To determine the biaxial strain in the (0001) plane that gives SiC (P6_3mc) a volume per atom of 10.500 Å³ (within 0.010 Å³), I performed calculations with SevenNet-l3i5 in SevenNet 0.13.0. The available data are limited to the settings 0, +0.5, +1 and +1.5 %.

At +1 %, the starting point, the result is 10.665 Å³. It is known that stretching a crystal usually gives it more volume. With the current value too high, this points me towards +0.5 %, where the result is 10.579 Å³. A straight line through the last two runs reaches the target at about +0.04 %. The nearest available setting is 0 %, and there I obtain 10.495 Å³. That is close enough to 10.500 Å³, and the search is complete.

I summarise the runs of this section in the table below, keeping the order in which they were done.

```
strain (%)  volume per atom (Å³)
1                         10.665
0.5                       10.579
0                         10.495
```